Here 12 films with (010) faces that contain nitrogen are searched for an ionisation energy of 5.217 eV, within 0.100 eV, with one candidate at a time calculated by r2SCAN in VASP 6.6.1. Listed below is the mean nearest-neighbour distance of each candidate, taken from earlier calculations.

| candidate | crystal structure | film | mean nearest-neighbour distance (Å) |
|---|---|---|---|
| YSc2AlInN5(010) | Imm2 | 4.6 Å | 2.16 |
| Mg2TaN3(010) | C2/m | 13.9 Å | 2.08 |
| Sc3In2N5(010) | Immm | 9.1 Å | 2.24 |
| YScN2(010) | C2/m | 9.9 Å | 2.16 |
| Al2PN(010) | Cm | 15.6 Å | 1.99 |
| AlB2N3(010) | Cc | 8.0 Å | 1.50 |
| NaNO2(010) | Imm2 | 13.5 Å | 1.54 |
| GaAlN2(010) | Cm | 7.9 Å | 1.86 |
| Ti2N2O(010) | Cc | 7.7 Å | 1.88 |
| KSeCN(010) | Pbcm | 16.7 Å | 1.77 |
| YSc5N6(010) | Cmmm | 6.8 Å | 2.25 |
| GeSn2N4(010) | P2_1/m | 6.6 Å | 1.88 |

Earlier results for films with (010) faces that contain nitrogen show that those with a larger mean nearest-neighbour distance mostly have a lower ionisation energy, which guides the choice among these candidates.

For NaNO2(010), the first candidate, the result is 6.590 eV. With the result above the target, Ti2N2O(010) is chosen for its larger mean nearest-neighbour distance of 1.88 Å. It gives 6.465 eV. Next, because the value is too high, comes YSc2AlInN5(010), whose mean nearest-neighbour distance of 2.16 Å is larger. Its result is 3.851 eV. On a straight line through the two latest results, the target lies near a mean nearest-neighbour distance of 2.01 Å. Among the remaining candidates, Al2PN(010) (1.99 Å) is closest and yields 5.722 eV. By a linear estimate from the last two results, the target corresponds to a mean nearest-neighbour distance of about 2.04 Å. The closest remaining candidate, Mg2TaN3(010) at 2.08 Å, gives 4.644 eV. The search ends here without a suitable crystal. Its guiding rule, applied to the results obtained so far, points to a mean nearest-neighbour distance between 1.99 Å and 2.08 Å, yet no remaining candidate lies in this interval. Closest was Al2PN(010), with 5.722 eV.